### Selecting a crystal by elastic constant C12 among crystals of space group R-3m that contain platinum

Among 14 crystals of space group R-3m that contain platinum, a crystal with an elastic constant C12 of 145.8 GPa, within 7.0 GPa, is sought. Each elastic constant C12 comes from a MACE-MPA-0 calculation in MACE, done one candidate after another. From earlier calculations, the formation energy is known for every candidate:

```
candidate  formation energy (eV/atom)
NiAgPt2                       −0.0326
Mg2ZnPt3                      −0.6660
Co3PtGeS2                     −0.0929
Fe3Ni4Pt                      −0.0548
NaPt2S3                       −0.6150
Pt3Ru2                        −0.0166
Fe5Pd3Pt2                     −0.0099
CsPt2S3                       −0.7139
Zn2PdPtO4                     −0.8974
ZnPtO2                        −0.9428
In4AuPt                       −0.3767
MnCoPt6                       −0.0093
Cu4Pt                         −0.0542
NiCu2Pt                       −0.0315
```

In earlier results for crystals of space group R-3m that contain platinum, crystals with a higher formation energy mostly show a higher elastic constant C12, and the candidates are chosen accordingly.

1. Co3PtGeS2 is the first candidate. Its elastic constant C12 is 82.1 GPa.
2. Too low. Next comes MnCoPt6, whose formation energy is higher at −0.0093 eV/atom, and it gives 213.0 GPa.
3. Using a straight line through the last two results, the target formation energy is about −0.0522 eV/atom. Among the remaining candidates Cu4Pt is closest, at −0.0542 eV/atom, and yields 121.0 GPa.
4. Fe5Pd3Pt2 follows, as its formation energy of −0.0099 eV/atom is higher and the last result was too low. The result is 162.3 GPa.
5. Too high. Next comes NiAgPt2, whose formation energy is lower at −0.0326 eV/atom, and it gives 158.1 GPa.

Across five runs, the search did not find the wanted crystal. Going by the results and the guiding rule, its formation energy ought to be between −0.0542 eV/atom and −0.0326 eV/atom. None of the untried candidates is in that range. The closest result came from NiAgPt2, at 158.1 GPa.